**Finding a wanted formation energy among crystals of space group I-4m2**

Which of 13 crystals of space group I-4m2 reaches a formation energy of −0.43 eV/atom, within 0.05 eV/atom? HSE06 calculations in the unnamed code test one candidate at a time. The volume per atom of every candidate is known from earlier calculations and listed below.

```
candidate   volume per atom (Å³)
Ga3In5Sb8                  32.53
SiGeSn2O8                  10.94
AlGaPN                     12.84
Hf4CN2                     13.56
Zn3Cd2SeS4                 22.64
Cd3Hg2SeS4                 26.35
BaMgIn3                    29.60
SrCuAgGe2                  20.30
SrZnCuGe2                  19.51
Zn3Hg2SeS4                 22.80
Zr4CN2                     14.02
Ti4CN2                     10.82
BaMgAl3                    25.05
```

Earlier results for crystals of space group I-4m2 show that a larger volume per atom mostly goes with a higher formation energy, which guides the choice. The search starts with Ti4CN2, which gives −1.41 eV/atom. Since the result falls short of the target, the next candidate is chosen with a larger volume per atom. This is Zn3Hg2SeS4, with a volume per atom of 22.80 Å³, and its calculation yields −0.67 eV/atom. Linear estimate: a volume per atom of about 26.69 Å³. Nearest remaining candidate Cd3Hg2SeS4 (26.35 Å³), result −0.58 eV/atom. A straight line through the last two results puts the target at a volume per atom of about 32.27 Å³. Of those left, Ga3In5Sb8 comes nearest (32.53 Å³) and gives −0.22 eV/atom. The linear estimate from the last two results is a volume per atom of about 28.93 Å³. The closest remaining candidate is BaMgIn3, at 29.60 Å³: −0.44 eV/atom. That matches the target of −0.43 eV/atom, so this is the crystal sought, found after five runs.